**Locating the biaxial strain in the (001) plane at which Sr3HfTiO7 (I4mm) reached the desired mean nearest-neighbour distance**

For Sr3HfTiO7 (I4mm), the aim was to find the biaxial strain in the (001) plane at which the mean nearest-neighbour distance came to 2.125 Å, to within 0.001 Å. This was done by calculations with r2SCAN, using VASP. Only the settings -2.4, -1.2, 0, +1.2 and +2.4 % were open to calculation.

At 0 %, the first calculation yielded 2.133 Å. So far the result had been too high. It is known that stretching a crystal usually moves its atoms apart. The search therefore moved to -1.2 %, and this gave 2.129 Å.

By a linear estimate through the last two points, the target lay at about -2.4 %. At -2.4 %, the nearest setting that could be used, the result was 2.125 Å. This result met the target of 2.125 Å within the tolerance, which ended the search after three runs.